Which of 13 crystals that contain cobalt has a density of 11.208 g/cm³, within 0.200 g/cm³? We calculate the density for one candidate at a time, with PBEsol in VASP.

The mean atomic mass of every candidate is already known. The table lists it.

| candidate | mean atomic mass (u) |
|---|---|
| CoCu3 (P4/mmm) | 62.4 |
| VCo4Si (Pmc2_1) | 52.5 |
| CoRh (P4/nmm) | 80.9 |
| Co3Pd (P-6m2) | 70.8 |
| Co2RhMo (P3m1) | 79.2 |
| MnCoNi2 (P3m1) | 57.8 |
| ZnCo2As (Heusler) | 64.5 |
| Al5Co3 (Pm) | 39.0 |
| Co2CuW (P3m1) | 91.3 |
| Al4Co (I4/m) | 33.4 |
| CoHO2 (Pnnm) | 23.0 |
| CoNiMoSi3 (R3m) | 49.6 |
| Fe3Co5 (Pm) | 57.8 |

Earlier results for crystals that contain cobalt show that those with a higher mean atomic mass mostly have a higher density. We use this to guide the choice.

1. Al5Co3 goes first. It gives 5.149 g/cm³.
2. We need a higher value, so we move to a higher mean atomic mass. Co2CuW has 91.3 u and gives 12.372 g/cm³.
3. The last two results give a linear estimate: a mean atomic mass of about 82.9 u. We take CoRh, at 80.9 u, as the nearest remaining candidate. It gives 11.161 g/cm³.

This is the crystal we are looking for, so the search ends.